Calculations with LDA in the unnamed code, one candidate at a time, should find which of 9 crystals that contain aluminium has a formation energy of −3.39 eV/atom within 0.10 eV/atom. Earlier calculations provide the following values of the volume per atom for the candidates.

```
candidate	volume per atom (Å³)
ScAl2BiO6 (P4/mmm)	9.7
MgHfAl2O6 (R32)	9.1
Al4Co3Ni4 (P3m1)	11.4
AlN (zinc blende)	10.2
Al7Tl (R-3m)	17.7
BaTiAl2O6 (R32)	10.3
GaAlP2 (Cm)	19.8
ScAlO3 (R3c)	9.4
Al2AsP (P-4m2)	21.1
```

Among crystals that contain aluminium, a larger volume per atom mostly goes with a higher formation energy, as earlier results show. The search uses this to choose its candidates.

1. For AlN, the first candidate, the calculated formation energy is −1.68 eV/atom.
2. The result lies above the target. We therefore turn to MgHfAl2O6, whose volume per atom of 9.1 Å³ is smaller, and obtain −3.34 eV/atom.

That matches the target of −3.39 eV/atom, and the search stops after two runs.